# The minimum direct gap of GaAs (zinc blende) as a function of pressure

Using PBEsol in VASP, we search for the pressure at which GaAs (zinc blende) has a minimum direct gap of 0.66 eV, to within 0.04 eV. Calculations are available only at 0, 2, 4 and 8 GPa.

Starting at 0 GPa, we obtain 0.43 eV. Starting from an extreme setting, the first run fell short of the target. With one side of the range excluded, 2 GPa was chosen next and gave 0.63 eV. This value falls within the tolerance, and no further runs are needed.